# Target lattice parameter c for PbSe (Cmcm): search over pressure

At which pressure does the lattice parameter c of PbSe (Cmcm) come to 4.438 Å, within 0.003 Å? Calculations with rev-vdW-DF2 in VASP 6.6.1 are used to answer this. Runs can be performed at 0, 1, 2, 3 and 4 GPa, and at no other setting.

A first calculation at 0 GPa gives 4.472 Å. It is known that pressure usually shortens the lattice parameters. As the value was too high, the search moved to 1 GPa, and the result was 4.455 Å. A straight line through the last two runs reaches the target at about 2.0 GPa. The nearest available setting is 2 GPa, which gives 4.437 Å. The result agrees with the target of 4.438 Å within the tolerance, so no further runs were made.